### Locating the pressure that gives LaCd (CsCl type) a chosen volume per atom

The aim is to find the pressure at which the volume per atom of LaCd (CsCl type) reaches 27.75 Å³, to within 0.08 Å³. Calculations with PBEsol in CP2K are used for this. Only the following settings can be calculated: 0, 1, 2 and 3 GPa.

A first run at 0 GPa yields 29.34 Å³.

1 GPa is chosen next because the value is too high and pressure lowers the volume per atom. It gives 28.78 Å³.

A linear estimate from the last two runs puts the target near 2.8 GPa. The closest setting available, 3 GPa, gives 27.80 Å³.

That meets the target of 27.75 Å³ within the tolerance, and the search stops after three runs.

The complete set of runs, listed in the order performed, is as follows.

| pressure (GPa) | volume per atom (Å³) |
|---|---|
| 0 | 29.34 |
| 1 | 28.78 |
| 3 | 27.80 |